### Search for the pressure at which TaVO5 (I4mm) reaches a target lattice parameter c

For TaVO5 (I4mm), the pressure is varied until the lattice parameter c comes within 0.0500 Å of 8.2466 Å, with each setting calculated in ABINIT at the PBEsol level. Calculations can be performed only at 0, 4, 8 and 16 GPa.

Starting at 0 GPa, the first result is 9.1367 Å. The value obtained so far is too high. Since pressure usually shortens the lattice parameters, the next run is made with 8 GPa, which gives 8.7796 Å. The last two runs are joined by a straight line, which meets the target at roughly 19.9 GPa. A run at 16 GPa, the nearest available setting, yields 8.2313 Å. This is within the tolerance around the target of 8.2466 Å, and the search is ended after three runs.